Which biaxial strain in the (0001) plane gives the wanted density for NiSe2 (CdI2 type)

Target: a density of 6.599 g/cm³ for NiSe2 (CdI2 type), within 0.010 g/cm³. The setting to vary is the biaxial strain in the (0001) plane. All runs use r2SCAN+rVV10 in the unnamed plane-wave code. Only -2.4, -1.2, 0, +1.2 and +2.4 % can be used. Other settings are not available for runs.

At 0 %, the first calculation gives 6.624 g/cm³.

The value so far is too high. It is known that stretching a crystal usually lowers its density. The next setting is therefore +1.2 %. It gives 6.566 g/cm³.

No setting meets the target. Its value, 6.599 g/cm³, falls between the results for 0 % and +1.2 %. These two settings are neighbours. Both miss by more than the tolerance. 0 % comes closest, with 6.624 g/cm³. Linear interpolation puts the target at about +0.5 %.